**Screening films that contain aluminium for a specified band gap**

It was to be found which of 9 films that contain aluminium reaches a band gap of 2.73 eV, within 0.04 eV. For this, the candidates were calculated one at a time with PBEsol, using GPAW 26.7.0.

For each candidate the mean nearest-neighbour distance was known beforehand from earlier calculations, as shown in the following table.

| candidate | crystal structure | film | mean nearest-neighbour distance (Å) |
|---|---|---|---|
| Al2InP3(010) | Imm2 | 17.8 Å | 2.383 |
| TaAl2Pt(010) | Pmc2_1 | 11.3 Å | 2.645 |
| Al2AsP(11-20) | R3m | 11.8 Å | 2.375 |
| YAl(110) | CsCl type | 10.1 Å | 3.065 |
| AlN(10-10) | wurtzite | 13.5 Å | 1.856 |
| AlBP2(11-20) | R3m | 8.8 Å | 2.044 |
| Na3AlP2(001) | Ibam | 9.0 Å | 2.583 |
| YVAl6(100) | I4mm | 4.0 Å | 2.685 |
| Ti2AlSi3(010) | Amm2 | 5.4 Å | 2.560 |

The candidates were chosen with the help of earlier results for films that contain aluminium, in which a larger mean nearest-neighbour distance mostly goes together with a smaller band gap.

The first calculation was done for Ti2AlSi3(010) and gave a band gap of 0.00 eV.

Too low, so the search moved to a smaller mean nearest-neighbour distance, choosing AlN(10-10) at 1.856 Å. It gave 2.72 eV.

This lies within the tolerance, and the search was stopped after two runs, with this crystal as the result.